Calculations with PBE in VASP are used to find the thickness of a film with (010) faces at which the electron affinity of Cd4Te3Se (Cm) comes to 4.12 eV, allowing a deviation of 0.03 eV. The available settings are restricted to 4.6, 6.9, 9.2 and 11.5 Å, and no intermediate values can be computed.

The initial run is made at 4.6 Å. It gives 3.49 eV.

The first run used a setting at one end of the available range, and its result was too low. Only settings on one side therefore remain, and the next run uses 6.9 Å, which gives 3.87 eV.

The last step went in the right direction but not far enough. The next run, at 11.5 Å, gives 4.13 eV.

It agrees with the target of 4.12 eV within the tolerance, which concludes the search.